At which share of Cd replaced by Hg does the volume per atom of Cd5Te4Se (I-4) come to 34.30 Å³, within 0.02 Å³? We answered this with r2SCAN calculations in VASP. Only 0, 20, 60, 80 and 100 % are available as settings for the runs.

The first run, at 60 %, gives 34.13 Å³. The value is too low, and one run does not show which way to go. A run at 100 % gives 34.31 Å³. This is within the tolerance, and the search ends.